Among 10 crystals of space group R3m that contain arsenic, we look for a crystal whose minimum direct gap equals 0.40 eV within 0.07 eV. Each candidate is calculated in turn with vdW-DF-cx in SIESTA 5.4.2.

The following table gives the mean nearest-neighbour distance of each candidate as obtained in earlier calculations.

| candidate | mean nearest-neighbour distance (Å) |
|---|---|
| Tl3AsS3 | 2.6314 |
| AlInAs2 | 2.5224 |
| B4SbAs2P | 2.0697 |
| AlCuAsCl | 2.3596 |
| Al2AsP | 2.4147 |
| GaAlAs2 | 2.4932 |
| In5AsP4 | 2.5802 |
| Al4SbAs2P | 2.4738 |
| Al5Sb3As2 | 2.5635 |
| Al5As4P | 2.4474 |

For crystals of space group R3m that contain arsenic, earlier results link a larger mean nearest-neighbour distance to a smaller minimum direct gap in most cases, which directs the search.

The first candidate, Al4SbAs2P, gives 0.83 eV.

Being above the target, this points to a crystal with a larger mean nearest-neighbour distance, and In5AsP4, at 2.5802 Å, yields 0.18 eV.

The last two results place the target at a mean nearest-neighbour distance of about 2.5442 Å on a straight line. Nearest among the remaining crystals is Al5Sb3As2 (2.5635 Å), which gave 0.44 eV.

This crystal meets the requirement, and no further candidates need checking.